### Which of the crystals that contain potassium has the required effective hole mass

Given 14 crystals that contain potassium, we look for one whose effective hole mass equals 1.479 mₑ within 0.100 mₑ, calculating candidates one by one with r2SCAN in GPAW. Values of minimum direct gap for the candidates, known from earlier calculations, are given in the table.

```
candidate	structure	minimum direct gap (eV)
KS3Br	R3m	1.93
K2LiVS4	Fddd	1.82
CsKH2F4	I422	7.29
KLaZrHfO6	I-4	4.41
KGe2Br5	I4/mcm	2.44
K3NaW2O6	P-3	2.52
KSnAs	P6_3mc	0.72
KSnSb	P6_3mc	0.60
K5NaTe3	P-62m	1.57
K2SrC2O6	R-3m	4.50
KYHf2O6	Amm2	4.99
KAgI2	P-3m1	2.97
KNbS3	R3m	1.55
KNbSe3	R3m	0.84
```

For crystals that contain potassium, earlier results indicate that the effective hole mass is mostly larger where the minimum direct gap is larger. The choice of candidates follows this trend. Start with K5NaTe3. The result is 1.266 mₑ. This is too low, so a crystal with a larger minimum direct gap is tried next: KS3Br, whose minimum direct gap is 1.93 eV. It gives 3.018 mₑ. The value exceeds the target, so the choice moves to a smaller minimum direct gap. K2LiVS4 (1.82 eV) gives 1.996 mₑ. After three runs, the interval for minimum direct gap has narrowed to 1.57 eV to 1.82 eV. This follows from the results and from the rule used to choose each candidate. Since no untried candidate lies in the interval, no further run is made. The closest value found was 1.266 mₑ, obtained for K5NaTe3.